The aim is to identify which of 12 crystals that contain hafnium has a density of states near the Fermi level of 0.56 states/eV per atom, within 0.02 states/eV per atom. The density of states near the Fermi level is calculated for one candidate at a time with LDA in GPAW. For each candidate, the mean nearest-neighbour distance has been obtained in earlier calculations. These values are listed here.

| candidate | mean nearest-neighbour distance (Å) |
|---|---|
| HfNb2MoC4 (C2/m) | 2.19 |
| HfNi (Cmcm) | 2.58 |
| HfNi2Si2 (I4/mmm) | 2.35 |
| ZrHfC (R3m) | 2.24 |
| HfBe2 (P6/mmm) | 2.32 |
| HfNbN2 (P4/mmm) | 2.20 |
| HfTiC2 (P4/mmm) | 2.22 |
| Hf3TiN4 (P4/mmm) | 2.16 |
| HfTaSiC (R3m) | 2.31 |
| HfGeN2 (P4/mmm) | 2.23 |
| HfNbC2 (I4_1/amd) | 2.24 |
| HfSiC2 (P-6m2) | 2.00 |

Earlier results for crystals that contain hafnium show that those with a larger mean nearest-neighbour distance mostly have a higher density of states near the Fermi level. This is used to guide the choice of candidates. Starting with HfNbN2, a value of 0.42 states/eV per atom was obtained. Being below the target, the result points to a larger mean nearest-neighbour distance. For HfBe2 (mean nearest-neighbour distance 2.32 Å), the calculation gave 0.55 states/eV per atom. The target of 0.56 states/eV per atom is thereby met within the tolerance, and this crystal is identified as the one sought.